### Finding the strain along [100] under uniaxial stress that gives Si3SnC4 (Amm2) a target volume per atom

Here we search for the strain along [100] under uniaxial stress that brings the volume per atom of Si3SnC4 (Amm2) to 11.92 Å³ within 0.01 Å³, using SevenNet-l3i5 in SevenNet 0.13.0. Only -1.6, -0.8, 0, +0.8 and +1.6 % can be chosen as settings for a run.

We begin with 0 %, which gives 11.82 Å³. The value so far is too low. Since stretching a crystal usually gives it more volume, the next run uses +0.8 %, which gives 11.87 Å³. Drawing a straight line through the last two points, we expect the target at about +1.60 %. At +1.6 %, the nearest setting we can use, the result is 11.92 Å³. With 11.92 Å³ at +1.6 %, we are within range of 11.92 Å³, and the search ends after three runs.